Tuning the volume per atom of BaZrO3 (cubic perovskite) by biaxial strain in the (110) plane

For BaZrO3 (cubic perovskite), at which biaxial strain in the (110) plane does the volume per atom come to 14.65 Å³ within 0.03 Å³? This is settled by PET-OMAD-S calculations in UPET 0.3.1. Runs can only be done at -1.6, -0.8, 0, +0.8 and +1.6 %. Nothing in between is available.

First run at +1.6 %: 14.95 Å³.
Current result too high. Physically, stretching a crystal usually gives it more volume. That points towards +0.8 %, which returns 14.79 Å³.
By a linear estimate the target sits at about +0.10 %, so the next run is at the nearest available setting, 0 %. Result: 14.64 Å³.
That is within the tolerance of the target, so the search stops here after three runs.